### Selection from films with (11-20) faces by surface energy

Target: a surface energy of 0.89 J/m² within 0.05 J/m², among 13 films with (11-20) faces. Each candidate was calculated individually with PET-OMat-S+D3(BJ) using UPET.

Values of the mean nearest-neighbour distance from earlier calculations are collected below for all candidates.

```
candidate          crystal structure   film  mean nearest-neighbour distance (Å)
NaCoO2(11-20)                   R-3m  8.7 Å                                1.995
CdHgSeS(11-20)                   R3m  6.4 Å                                2.543
Zn5Te3S2(11-20)                  R3m  8.2 Å                                2.422
Cd2HgTe2Se(11-20)               P3m1  9.0 Å                                2.707
In4SbAs3(11-20)                 P3m1  6.7 Å                                2.675
ScGaInN3(11-20)                 P3m1  7.9 Å                                2.116
Al2GaSbAs2(11-20)               P3m1  6.2 Å                                2.490
Al2GaAsP2(11-20)                P3m1  5.9 Å                                2.360
LuY2Ni3Sb3(11-20)               P3m1  9.0 Å                                2.607
CdHgS2(11-20)                   P3m1  4.2 Å                                2.474
Hf2P2S(11-20)                  P-3m1  3.8 Å                                2.461
LiNbO3(11-20)                    R3c  7.7 Å                                1.897
Ga2AsP(11-20)                    R3m  6.0 Å                                2.378
```

The choice of candidates relied on earlier results for films with (11-20) faces, in which the surface energy is mostly lower where the mean nearest-neighbour distance is larger.

Starting with Zn5Te3S2(11-20), the surface energy comes out as 0.39 J/m².

The value lies below the target. ScGaInN3(11-20), whose mean nearest-neighbour distance is smaller at 2.116 Å, was calculated next and gives 2.29 J/m².

Linear estimate: a mean nearest-neighbour distance of about 2.341 Å. Nearest remaining candidate: Al2GaAsP2(11-20), with 2.360 Å. Result: 1.06 J/m².

Connecting the last two results by a straight line gives a mean nearest-neighbour distance of about 2.394 Å for the target. The next candidate, Ga2AsP(11-20) (2.378 Å), gives 0.92 J/m².

This crystal meets the criterion, and the search stops here.